### Finding the volume per atom that gives MgO (rock salt) the wanted band gap

For MgO (rock salt), we search for the volume per atom that gives a band gap of 5.13 eV, within 0.04 eV. Each run uses BLYP in the unnamed plane-wave code. The workflow accepts only 9.221, 9.364, 9.734, 9.754, 9.773 and 9.95 Å³ as settings, so the answer has to come from this list.

Our first run uses 9.95 Å³ and returns 4.42 eV.

Our first run sits at an extreme setting, and its value comes out too low. Only settings on one side remain, so we try 9.773 Å³ next, which gives 4.59 eV.

The linear estimate from the last two runs points to about 9.211 Å³, so we run the nearest setting, 9.221 Å³, and get 5.15 eV.

The result falls within the tolerance, and we stop after three runs.